**Screening of crystals of space group P2/m by formation energy**

This section searches 11 crystals of space group P2/m for a formation energy of -2.63 eV/atom, with a tolerance of 0.10 eV/atom. Each candidate is calculated in turn with PBE using GPAW. The following table gives the known mean atomic mass of every candidate.

\begin{tabular}{lr}
\hline
candidate & mean atomic mass (u) \\
\hline
Sc2AlIn3N6 & 45.45 \\
Fe2NiPt & 91.37 \\
LaLuF6 & 53.48 \\
HfZn4SnO8 & 49.05 \\
BaZrAl4Si2Ge2 & 53.79 \\
ZrSi3O8 & 25.29 \\
Ti8Si7Ge & 40.76 \\
Co3CuTe4 & 93.84 \\
Ti2TaNbN4 & 53.20 \\
NbW3 & 161.11 \\
Si3SnO8 & 27.58 \\
\hline
\end{tabular}

The choice of candidates is guided by earlier results for crystals of space group P2/m, in which a higher mean atomic mass mostly coincides with a higher formation energy.

The first candidate is Co3CuTe4, with a formation energy of -0.04 eV/atom. This result is too high, so the next candidate has a lower mean atomic mass: ZrSi3O8, with 25.29 u. It gives -2.61 eV/atom. This crystal matches the target -2.63 eV/atom, so the search stops here after two runs.